The 15 candidates are crystals of three elements, and the aim is a band gap of 2.4 eV within 0.1 eV. Calculations use LDA in FLEUR, one candidate per run. Prior to these calculations, all structures had been relaxed with PBEsol. Each candidate's mean atomic mass is known from the start. The values are as follows.

```
candidate,mean atomic mass (u)
Li2CuCl3 (P-3m1),31
Sr2AuC (Cmcm),96
ZrHfSi2 (P2_1/m),81
Si3PbC4 (P3m1),42
TiMoN2 (P-3m1),43
GaAg2Au (P-6m2),121
ScIn2N3 (P-3m1),53
K2GeF6 (P-3m1),29
MgCdTe2 (R3m),98
Sn2SeS (R-3m),87
Al2SbAs (Pmn2_1),63
Al2InN3 (P-3m1),35
ZrHfSi4 (P2/c),64
InTlSe2 (I4/mcm),119
Ca3GeN (Pm-3m),41
```

Earlier results for crystals of three elements show that those with a higher mean atomic mass mostly have a smaller band gap. This was used to guide the choice.

For Si3PbC4, taken first, the band gap is 0.5 eV.

Below target, so the next candidate has a lower mean atomic mass: K2GeF6 at 29 u, giving 5.9 eV.

A linear estimate from the last two results places the target near a mean atomic mass of 37 u. The closest remaining candidate, Al2InN3 at 35 u, gives 2.4 eV.

With this, a crystal matching the target of 2.4 eV is identified. The search ends here.